# Locating a crystal of required band gap among crystals that contain gallium

Among 10 crystals that contain gallium we look for a crystal whose band gap is 1.837 eV to within 0.080 eV. Each candidate is calculated separately with HSE06, using VASP 6.6.1. The structures were not relaxed with the method used here but were obtained earlier with r2SCAN. The search is guided by the mean atomic mass, which is known for all candidates:

```
candidate    structure  mean atomic mass (u)
GaInBiAs         P-4m2                117.11
GaCuHg2S4         Ama2                 82.84
Ga2InBAs4           Pm                 70.60
GaInTeS2          Imm2                 75.25
Sc5GaN6         P4/mmm                 31.55
AlGaIn2As3P         Cm                 72.76
AgGaS2            R-3m                 60.43
Sc3GaN4           R-3m                 32.58
GaInCdO4           R3m                 51.56
GaIn4Sb3As2         Cm                104.41
```

For crystals that contain gallium, earlier results suggest that a higher mean atomic mass usually comes with a smaller band gap, so the choice follows that trend. We start with GaInBiAs, which gives 0.000 eV. This is too low, so a crystal with a lower mean atomic mass is taken next: AgGaS2, with 60.43 u. It gives 1.796 eV. The search ends here after two runs: this crystal meets the target.